In search of the right biaxial strain in the (100) plane: the density of SiGeN2O (P2_1)

At which biaxial strain in the (100) plane does the density of SiGeN2O (P2_1) come to 3.551 g/cm³, within 0.007 g/cm³? I tried to answer this with PBE calculations in the unnamed plane-wave code. Only the following settings could be computed: 0, +0.75, +1.5 and +2.25 %.

At 0 %, the result is 3.641 g/cm³. So far the value was too high. It is well established that stretching a crystal usually lowers its density, so the next setting to try was +0.75 %, and it gave 3.602 g/cm³. Drawing a straight line through the last two results, I expect the target near +1.73 %. I ran the closest available setting, +1.5 %, and got 3.565 g/cm³. Still not there, although the trend is right. A step further, to +2.25 %, gives 3.529 g/cm³. The search finishes without a match. The target of 3.551 g/cm³ falls between the results for the neighbouring settings +1.5 % and +2.25 %, yet both miss it by more than the tolerance. I would pick +1.5 %, at 3.565 g/cm³, as the closest, and a straight line between the two results crosses the target at roughly +1.79 %.